Searching among crystals of space group P6/mmm that contain silicon for a given mean nearest-neighbour distance

Which of 14 crystals of space group P6/mmm that contain silicon has a mean nearest-neighbour distance of 2.567 Å, within 0.010 Å? The mean nearest-neighbour distance is calculated for one candidate at a time with PET-OMat-S in UPET 0.3.1.

Already available for all candidates is the mean atomic mass, listed here:

```
candidate   mean atomic mass (u)
LaZn3Si2                    65.2
BaZrIr6Si4                 124.5
CoSi2                       38.4
RuSi2                       52.4
FeSi                        42.0
TiFe6Si6                    42.4
ZrFe6Si6                    45.8
BaScIr6Si4                 120.7
LaNi2Si3                    56.8
Ni6MoSi6                    47.4
HfPt6Si6                   116.7
CaZrIr6Si4                 116.4
YCd3Si2                     80.4
HfFe6Si6                    52.5
```

The choice is guided by a trend seen in earlier results for crystals of space group P6/mmm that contain silicon: those with a higher mean atomic mass mostly show a larger mean nearest-neighbour distance. The first candidate is HfPt6Si6, with a mean nearest-neighbour distance of 2.515 Å. Since the value is too low, the search turns to a higher mean atomic mass, choosing BaZrIr6Si4 (124.5 u). It gives 2.563 Å. BaZrIr6Si4 meets the target with 2.563 Å. The search took two runs.